For TaMo3S8 (P-6m2), the question is what biaxial strain in the (0001) plane gives a density of 5.557 g/cm³, within 0.020 g/cm³. Runs at different settings were calculated in VASP 6.6.1 with PBE+D3(BJ). It should be kept in mind that runs are possible only at -1.5, 0, +1.5 and +3 %.

The search starts at 0 %, where the result is 5.693 g/cm³.

The current result is too high. From physics it is known that stretching a crystal usually lowers its density. Following this, the next run used +1.5 % and gave 5.543 g/cm³.

This is within the tolerance of the target, so the search ends here.